For MgPbTeSe (P3m1), I searched for the pressure that gives a mean nearest-neighbour distance of 2.6853 Å within 0.0040 Å, using LDA in CP2K 2026.2. Only 0, 1.5, 3 and 4.5 GPa can be run, and nothing in between.

A first run at 0 GPa yields 2.7484 Å. The last value is too high, and pressure usually brings the atoms closer together. The next setting is therefore 3 GPa, with a result of 2.6833 Å. This meets the target within the tolerance. Total: two runs. The exact value 2.6853 Å lies at about 2.91 GPa, by interpolation between runs.